## Screening crystals that contain gallium by elastic constant C11

Which of 13 crystals that contain gallium has an elastic constant C11 of 150.1 GPa, within 10.0 GPa? The elastic constant C11 is calculated with PET-OMAD-S in UPET 0.3.1, one candidate at a time.

For every candidate, earlier calculations provide the formation energy, listed below.

```
candidate    structure  formation energy (eV/atom)
Ga7SbAs6           R3m                       -0.27
Ga3BiN2          I-4m2                       -0.16
Sc2GaCu         P4/mmm                       -0.47
Li2GaPb         P4/mmm                       -0.24
YGaN2            P-4m2                       -0.93
Ga2In3P5         I-4m2                       -0.26
Ga7Sb3AsP3          R3                       -0.24
Al3GaSb4         P-43m                       -0.12
ScGaInN3          P3m1                       -0.66
ScAl4GaN6         P3m1                       -1.35
Ga2In4As3N3       P3m1                        0.03
Ga4Ag3          I4/mmm                        0.01
AlGa4InN6         P3m1                       -0.61
```

In earlier results for crystals that contain gallium, a lower elastic constant C11 mostly came with a higher formation energy, so the formation energy serves as a guide.

First up is Ga2In3P5, which gives 123.6 GPa.

The result is below the target. Moving to a lower formation energy, we try Ga7SbAs6 (-0.27 eV/atom), which gives 112.8 GPa.

Here the rule of thumb fails: Ga7SbAs6 lands further from the target. Formation energy is clearly only part of the picture. The search continues. Since the value falls short, we turn to Sc2GaCu, with a lower formation energy of -0.47 eV/atom. The result is 153.7 GPa.

This crystal meets the target, so the search is done.